Matching a required volume per atom within a set of crystals that contain osmium

This record covers a search among 10 crystals that contain osmium for a volume per atom of 14.695 Å³ within 0.300 Å³. The volume per atom of each candidate was calculated individually, using PBE in VASP 6.6.1.

The candidates and their known mean atomic mass were as follows.

| candidate | structure | mean atomic mass (u) |
|---|---|---|
| CaOsSeO2 | P4/mmm | 68.3 |
| LiOsO3 | R-3c | 49.0 |
| LiOsSi2O6 | Fm-3m | 34.9 |
| Zn4GaAgOs2 | R-3m | 102.4 |
| ZrOs2 | P6_3/mmc | 157.2 |
| Sr2ZnOsO6 | P4/mmm | 52.7 |
| TiOs | CsCl type | 119.0 |
| MnGaPtOs | R3m | 127.5 |
| Ho2Mn3Os | Ama2 | 114.2 |
| VOs3B4 | Cmcm | 83.1 |

Among crystals that contain osmium, earlier data showed mean atomic mass and volume per atom mostly rising together: a higher mean atomic mass usually meant a larger volume per atom. Candidates were picked accordingly. The search started with ZrOs2, which gave 16.944 Å³. Too high. The next candidate, TiOs, had a lower mean atomic mass (119.0 u) and gave 14.796 Å³. This crystal satisfied the criterion, and the search was closed.